The pressure at which the lattice parameter a of ZnCu (CsCl type) reaches 2.853 Å, within 0.004 Å, is sought. It is determined by calculations with PBEsol in GPAW 26.7.0. Runs are limited to the following settings: 0, 4, 8 and 12 GPa.

The initial run is carried out at 12 GPa and gives 2.844 Å. A value that is too low has been obtained up to this point. Given that pressure usually shortens the lattice parameters, the next run is made at 4 GPa. The result is 2.888 Å.

The results at 4 GPa and 12 GPa bracket the target. The next run, at 8 GPa, yields 2.865 Å. Between the neighbouring settings 8 GPa and 12 GPa no further setting is available, and the target of 2.853 Å falls between their results. Neither result is within the tolerance. The best approximation is 2.844 Å, obtained at 12 GPa. By interpolation along a straight line, the target would be reached at about 10.3 GPa.

The calculations referred to above are collected in the table that follows, listed in sequence.

| pressure (GPa) | a (Å) |
|---|---|
| 12 | 2.844 |
| 4 | 2.888 |
| 8 | 2.865 |